Setting the pressure so that Ti2CO2 (I-4m2) has the required band gap

Which pressure gives Ti2CO2 (I-4m2) a band gap of 0.960 eV, within 0.020 eV? Runs with PBE in VASP settle this. We may carry out runs at 0, 2, 4 and 8 GPa and at no intermediate or additional settings.

A first calculation at 0 GPa yields 1.071 eV. The first run, at the outermost setting, gave a value that is too high. With that, the search can only move in one direction. Next comes 4 GPa, with a result of 0.879 eV. A linear estimate from the last two runs puts the target near 2.3 GPa. We take the closest setting, 2 GPa, and obtain 0.964 eV. The result agrees with the target of 0.960 eV within the tolerance, so no further runs are needed.

Below is a summary of every run, listed in the order in which it was done.

| pressure (GPa) | band gap (eV) |
|---|---|
| 0 | 1.071 |
| 4 | 0.879 |
| 2 | 0.964 |